**Finding the biaxial strain in the (010) plane that gives Si3GeSnC3 (Pm) a chosen volume per atom**

We want the biaxial strain in the (010) plane at which Si3GeSnC3 (Pm) has a volume per atom of 14.06 Å³, within 0.02 Å³. To find it, runs are made with PET-OMat-S in UPET. The choice of settings is limited to -2.4, -1.6, -0.8 and 0 %, and no further values can be calculated.

We begin at 0 %, which gives 14.19 Å³. As things stand the result is too high. We know that stretching a crystal usually gives it more volume, and this points towards −0.8 %. That setting gives 14.06 Å³. The value lies inside the tolerance, so the search finishes with two runs.